Among 10 crystals of space group C2/m, one with a volume per atom of 10.0 Å³, within 0.5 Å³, is sought. Calculations use r2SCAN in the unnamed code, one candidate per run.

For guidance, the already known mean atomic mass of the candidates is tabulated below.

| candidate | mean atomic mass (u) |
|---|---|
| HfCu2Se3 | 90 |
| Mg6TeSe5 | 56 |
| HfTiMo2C4 | 58 |
| InSn | 117 |
| Co3Pd2Si10 | 45 |
| HfTa2NbC4 | 85 |
| ScAlN2 | 25 |
| Ti2CN | 30 |
| HfTiMo2Si4 | 66 |
| Sr4AlSbO8 | 45 |

Guide for crystals of space group C2/m: a higher mean atomic mass mostly means a larger volume per atom, according to earlier results.

Starting with HfCu2Se3, the calculated volume per atom is 20.9 Å³. The last value is too high. Moving to a lower mean atomic mass, the next candidate is Ti2CN, with 30 u. It gives 9.8 Å³. This crystal satisfies the requirement, so no further candidates are checked. Total: two runs.